Search among crystals of space group Cmmm for a prescribed maximum zone-centre phonon frequency without LO shift

The search concerns which of 15 crystals of space group Cmmm has a maximum zone-centre phonon frequency without LO shift of 651 cm⁻¹ to within 20 cm⁻¹. Candidates are evaluated one by one using SevenNet-l3i5 in SevenNet.

The following table lists the candidates together with their mean nearest-neighbour distance, taken from earlier calculations.

```
candidate	mean nearest-neighbour distance (Å)
TiMnGa2	2.6795
HfSiO4	1.8606
TiTeO4	2.0214
KBiF4	2.3287
NbW	2.8016
CoPdF4	2.0498
TiSiO4	1.8364
ZrSiO4	1.8687
AlCu2Ir	2.5341
NbAsO4	2.0303
ZrHfN	2.2492
AlCu2Pt	2.5841
GaHgO2	1.9913
Hf4CN	2.2534
AlRe2B2	2.1419
```

The choice of candidates is guided by earlier results for crystals of space group Cmmm, in which those with a larger mean nearest-neighbour distance mostly show a lower maximum zone-centre phonon frequency without LO shift. Calculation of the first candidate, NbW, gives 182 cm⁻¹. The value falls short of the target, so a candidate with a smaller mean nearest-neighbour distance is chosen. For CoPdF4 (2.0498 Å), 462 cm⁻¹ is obtained. Since this result is too low, a crystal with a smaller mean nearest-neighbour distance is selected next: TiSiO4, with 1.8364 Å, which gives 794 cm⁻¹. A linear estimate from the last two results puts the target near a mean nearest-neighbour distance of 1.9283 Å. The nearest remaining candidate, ZrSiO4, with 1.8687 Å, yields 791 cm⁻¹. Since this result is too high, a crystal with a larger mean nearest-neighbour distance is selected next: NbAsO4, with 2.0303 Å, which gives 671 cm⁻¹. The search ends with NbAsO4, whose value of 671 cm⁻¹ lies within the tolerance. Five runs were performed in total.